# Screening crystals that contain carbon by minimum direct gap

Which of 13 crystals that contain carbon has a minimum direct gap of 1.018 eV, within 0.100 eV? I calculated the minimum direct gap for one candidate at a time, using PBE in GPAW.

Below is the mean nearest-neighbour distance of each candidate, taken from earlier calculations.

```
candidate     structure  mean nearest-neighbour distance (Å)
SrHfCO              R3m                               2.3677
CaCN2              R-3m                               1.5473
Be2C       antifluorite                               1.8818
GeC2O6             C222                               1.4318
SrC2               C2/c                               1.7613
Ca4SeCI2           C2/m                               2.7802
MgCO3              R-3c                               1.4618
Cs2PtC2           P-3m1                               2.2541
HfSiC2              R3m                               1.9805
SiSn3C4           P-43m                               2.0346
Si4GeC5              Cm                               1.9036
HfTiC2           P6_3mc                               2.0469
BC2N               Pmm2                               1.5512
```

In earlier results for crystals that contain carbon, the minimum direct gap was mostly smaller where the mean nearest-neighbour distance was larger. I took this as the guide for the search.

1. I started with CaCN2. Its minimum direct gap comes out as 4.378 eV.
2. That is too high, so the next candidate has a larger mean nearest-neighbour distance: SrHfCO, at 2.3677 Å. It gives 1.012 eV.

This is the crystal in question. The search is finished after two runs.